### Single layers: search by minimum direct gap

Among 11 single layers, one with a minimum direct gap of 2.67 eV (tolerance 0.08 eV) is wanted. Candidates are calculated singly with LDA in Quantum ESPRESSO 7.5.

The table lists the mean nearest-neighbour distance of each candidate, taken from earlier calculations.

```
candidate  mean nearest-neighbour distance (Å)
SnS                                     2.6719
Al2TeSe                                 2.5278
PbF4                                    2.0208
Bi2Se3                                  2.8645
Y2TeSe2                                 2.8396
ZrHfI2N2                                2.4269
TaVPbS6                                 2.3987
Bi2Te3                                  3.0580
PbO                                     2.2903
GeTe                                    2.6940
Bi2S3                                   2.7483
```

In earlier results for single layers, the minimum direct gap is mostly smaller where the mean nearest-neighbour distance is larger. The search relies on this within these crystals. Starting with PbF4, we obtain a minimum direct gap of 3.08 eV. Too high. The next candidate, PbO, has a larger mean nearest-neighbour distance of 2.2903 Å and gives 2.72 eV. This crystal matches the target of 2.67 eV, and the search ends after two runs.